# Searching single layers for a target minimum direct gap

The aim is to find, among 13 single layers, a crystal whose minimum direct gap comes to 2.1 eV within 0.1 eV. The minimum direct gap of one candidate at a time is calculated with r2SCAN+rVV10 in the unnamed plane-wave code. Earlier calculations give the mean nearest-neighbour distance of each candidate, and these values are listed in the following table.

```
candidate    mean nearest-neighbour distance (Å)
GeSnBi4Te8                                 3.039
GeBi2Te2Se2                                2.902
PbBi2Te4                                   3.124
MgGeSn2O4                                  2.013
BiSb5Te6Se3                                2.978
GaInSe2                                    2.509
GeBiSbTe4                                  2.979
Bi4Sb2Te8S                                 3.019
ZnPb2O3                                    2.146
Ge2Sb4Te7Se                                2.933
Ga3SeS2                                    2.352
NiO2                                       1.855
GaIn5Se6                                   2.591
```

Earlier results for single layers show that those with a larger mean nearest-neighbour distance mostly have a smaller minimum direct gap, and this guided the choice of candidates.

A first calculation, for MgGeSn2O4, returns 2.7 eV. That result is too high, so the next candidate is a crystal with a larger mean nearest-neighbour distance: Ga3SeS2, whose mean nearest-neighbour distance is 2.352 Å. It gives 2.8 eV. The result for Ga3SeS2 moved away from the target, against the rule of thumb, which shows that the mean nearest-neighbour distance is not all that matters. The search continues from here. Since the value lies above the target, the search moves to a larger mean nearest-neighbour distance and takes GaIn5Se6 (2.591 Å), which yields 2.1 eV. That result matches the target of 2.1 eV, so this crystal is the one that was sought.